### Adjusting pressure to reach a target volume per atom in CaHf2PbO6 (P4/mmm)

Target for this search: a volume per atom of 13.218 Å³ for CaHf2PbO6 (P4/mmm), within 0.020 Å³, set by choosing the pressure. The runs are done with PBEsol in VASP. Runs are possible only at the following settings: 0, 1.5, 3 and 6 GPa.

Starting at 3 GPa, the calculation gives 13.409 Å³. So far the result is too high. It is known that pressure lowers the volume per atom. Following this, the search moves to 6 GPa and obtains 13.209 Å³. Here the result falls within the tolerance around the target 13.218 Å³, and the search ends.